Dependence of the mean nearest-neighbour distance of ScAl2InN4 (P3m1) on biaxial strain in the (10-10) plane

Calculations with PBEsol in the unnamed plane-wave code were used to find the biaxial strain in the (10-10) plane at which ScAl2InN4 (P3m1) has a mean nearest-neighbour distance of 1.9405 Å, within 0.0010 Å. Calculations are available only at -3, -2, -1 and 0 %.

A first calculation at −2 % yielded 1.9478 Å.

So far the result is too high. It is known that stretching a crystal usually moves its atoms apart. The search therefore moves to −3 %. There the value is 1.9402 Å.

This lies within the tolerance of the target value. No further runs are needed.

From interpolation between the runs, exactly 1.9405 Å corresponds to about −2.96 %.